# A wanted volume per atom for MoS2 (P6_3/mmc) by adjusting the biaxial strain in the (0001) plane

At which biaxial strain in the (0001) plane does the volume per atom of MoS2 (P6_3/mmc) reach 16.746 Å³, within 0.080 Å³? Runs with LDA in SIESTA 5.4.2 answer this. Only the settings -1.5, 0, +1.5 and +3 % are available for calculation, and no values in between can be run.

At 0 %, the first calculation gives 16.899 Å³.

It is known that stretching a crystal usually gives it more volume. Because the current value is too high, the next run used -1.5 % and obtained 16.502 Å³. The search ends without a match. The target of 16.746 Å³ lies between the results for -1.5 % and 0 %, which are adjacent settings, yet both miss the tolerance. Of the two, 0 % comes closest with 16.899 Å³. Linear interpolation puts the target near -0.6 %.